Here is the search for a volume per atom of 29.7 Å³, within 0.8 Å³, among 12 crystals of four elements. Each candidate was calculated in turn with optB88-vdW in CP2K. The table gives the mean atomic mass, known beforehand, for each candidate.

```
candidate,structure,mean atomic mass (u)
Cd6TeSeS4,Cm,84.11
AlBPN,P-6m2,20.69
KLiSn4Cl10,I422,54.71
TiAlCuW,F-43m,80.56
Cs2SnBr4Cl2,I4/mmm,86.12
AlInSbAs,P3m1,84.62
Ba2TiSnO6,Fm-3m,53.72
Bi3SbTe4S2,Cm,132.32
ZrTiPb2O6,P4mm,64.95
Cs2NaInCl6,Fm-3m,61.63
TiAlIrW,F-43m,112.73
Zr2NbCN2,Imm2,52.56
```

Earlier results for crystals of four elements show that those with a higher mean atomic mass mostly have a larger volume per atom as well, so I used that to guide the choice.

1. Cs2SnBr4Cl2 came first and gave 34.3 Å³.
2. That is too high, so the next candidate needed a lower mean atomic mass: ZrTiPb2O6, with 64.95 u. It gave 14.1 Å³.
3. A linear estimate from the last two results gives a mean atomic mass of about 81.30 u. The nearest candidate still left was TiAlCuW (80.56 u), which gave 15.0 Å³.
4. Too low, so I picked AlInSbAs, whose mean atomic mass of 84.62 u is higher. Its result was 30.0 Å³.

This one fits, and the search ended after four runs.